### Finding the biaxial strain in the (0001) plane that gives MgCdTe2 (P3m1) its target density

This part of the work searches over biaxial strain in the (0001) plane for MgCdTe2 (P3m1) until its density matches 4.754 g/cm³ to within 0.009 g/cm³, using PBE+D3(BJ) calculations in GPAW. For now, the set of settings we can run is limited to -1.6, -0.8, 0, +0.8 and +1.6 %.

The first run, at 0 %, gives 4.847 g/cm³.

Our current value is too high, and stretching a crystal usually lowers its density. That tells us which side to search, so the next setting was +0.8 %, giving 4.803 g/cm³.

A linear estimate from the last two runs points to about +1.69 %. The nearest available setting is +1.6 %, and it gives 4.760 g/cm³.

That is within the tolerance, so the search ends here after three runs.